Of 10 crystals that contain bismuth, one is sought whose minimum direct gap is 0.59 eV, within 0.07 eV. Runs use r2SCAN+rVV10 in VASP, one candidate after another. The structures used here were relaxed in advance at the rVV10 level.

The candidates, with their known mean atomic mass:

| candidate | structure | mean atomic mass (u) |
|---|---|---|
| Ba2NbBiO6 | Pmm2 | 67 |
| SnBiSbSe4 | R3m | 109 |
| GeBiSbTe4 | R-3m | 131 |
| GeBiSb3S7 | P3m1 | 73 |
| NbSn2BiO6 | Pmm2 | 64 |
| GeBi2Sb2Se7 | P3m1 | 107 |
| GeBiSbTe4 | R3m | 131 |
| GeBi2Sb2Te7 | P3m1 | 136 |
| SnBiSbTe4 | R3m | 137 |
| GeBi2Sb2S7 | P3m1 | 80 |

Earlier results suggest a rule for crystals that contain bismuth. Those with a higher mean atomic mass mostly show a smaller minimum direct gap, and the next candidate is picked accordingly.

The first candidate is GeBi2Sb2Te7, with a minimum direct gap of 0.43 eV. The result falls short. Choosing a lower mean atomic mass leads to GeBiSbTe4 (R-3m) (131 u), which gives 0.56 eV. The crystal matches the target of 0.59 eV, so no further crystals need checking.